## Finding the pressure at which Ni2Pd7Sn2Sb (P-3m1) reaches a wanted lattice parameter a

We look for the pressure at which Ni2Pd7Sn2Sb (P-3m1) has a lattice parameter a of 4.40 Å (to within 0.01 Å), using r2SCAN in VASP. Runs can be performed at 0, 4, 8 and 12 GPa, but not at any intermediate setting.

Our first run is at 0 GPa and gives 4.44 Å.

Because pressure usually shortens the lattice parameters, a value that is too high points toward 8 GPa. That run gives 4.37 Å.

Fitting a straight line to the last two runs gives about 4.6 GPa. Running at 4 GPa, the nearest setting, yields 4.40 Å.

The run at 4 GPa gives 4.40 Å and meets the target, so the search ends after three runs.